## Tuning the minimum direct gap of CaSe (rock salt) through the pressure

Calculations with PBEsol in Quantum ESPRESSO are used to find the pressure at which CaSe (rock salt) has a minimum direct gap of 2.849 eV, to within 0.009 eV. The choice is limited to 0, 1.5, 3 and 6 GPa, because runs were possible only at these settings.

A first run at 1.5 GPa results in 2.796 eV. Because the value is too low and one run gives no direction, a second calculation is done at 6 GPa. The result is 2.654 eV. A linear estimate based on the last two runs points to about −0.2 GPa. We therefore run at 0 GPa, the closest available setting, and obtain 2.844 eV. The difference from the target is within the tolerance, and the search was complete after three runs.